## Al5NiCuPt2 (P3m1): finding the strain along [0001] under uniaxial stress that gives a chosen transverse strain

For Al5NiCuPt2 (P3m1), the transverse strain depends on the strain along [0001] under uniaxial stress. Runs with PBEsol in VASP are used to find where it equals 0.81 %, within 0.07 %. Only the settings -1.5, -0.75, +0.75 and +1.5 % can be computed.

Starting at +0.75 %, we obtain −0.33 %.

The current value is too low. Since a crystal that is stretched in one direction usually shrinks across it, the setting should move accordingly. The next run uses −1.5 %. Its value is 0.77 %.

The result falls within the tolerance around the target. The search is complete after two runs.